For Ni4Bi3Sb (P-6m2), we are looking for the strain along [1-100] under uniaxial stress that gives a uniaxial stress of −1.6 GPa within 0.3 GPa. Each run is a PET-MAD-S 1.6 calculation in UPET. Only -3, -1.5, +1.5 and +3 % are open to us as settings for the runs.

The first run, at +1.5 %, gives 1.7 GPa. So far the result is too high. Since more stretching needs more tensile stress, we moved to −3 % next, and that gave −3.5 GPa. A linear estimate from the last two runs points to about −1.4 %. The nearest available setting is −1.5 %, and it gives −1.6 GPa. That does it. At −1.5 % the result is −1.6 GPa, which meets the target of −1.6 GPa, after three runs in total.